## Identification of a crystal with a prescribed bulk modulus among crystals that contain indium

To identify which of 11 crystals that contain indium reaches a bulk modulus of 71 GPa within 4 GPa, the bulk modulus is calculated candidate by candidate with PET-OMAD-S as implemented in UPET 0.3.1. Earlier calculations provide the formation energy for each candidate, as summarized below.

<table>
<tr><th>candidate</th><th>formation energy (eV/atom)</th></tr>
<tr><td>AlGa2In3Sb6 (Cm)</td><td>−0.08</td></tr>
<tr><td>AlIn6N7 (I-4m2)</td><td>−0.19</td></tr>
<tr><td>In3Sb2As (P3m1)</td><td>−0.10</td></tr>
<tr><td>AlInCu2Te4 (I-4)</td><td>−0.24</td></tr>
<tr><td>AlGa2In2P5 (I-4m2)</td><td>−0.34</td></tr>
<tr><td>Sc2InN3 (P-3m1)</td><td>−1.32</td></tr>
<tr><td>InBP2 (R3m)</td><td>0.12</td></tr>
<tr><td>LuInN2 (P4/mmm)</td><td>−0.71</td></tr>
<tr><td>AlIn3SbAsP2 (Cm)</td><td>−0.18</td></tr>
<tr><td>AlIn5As3P3 (Cm)</td><td>−0.24</td></tr>
<tr><td>AlIn2As3 (P-3m1)</td><td>−0.11</td></tr>
</table>

In earlier results for crystals that contain indium, crystals with a higher formation energy were mostly found to have a lower bulk modulus, and this was taken into account in choosing the next candidate. The first crystal examined is AlInCu2Te4, and its bulk modulus is 52 GPa. To raise the result, a crystal with a lower formation energy is selected: AlGa2In2P5 (−0.34 eV/atom). Its calculation yields 73 GPa. This crystal is therefore the one that was sought, and the search was concluded after two runs.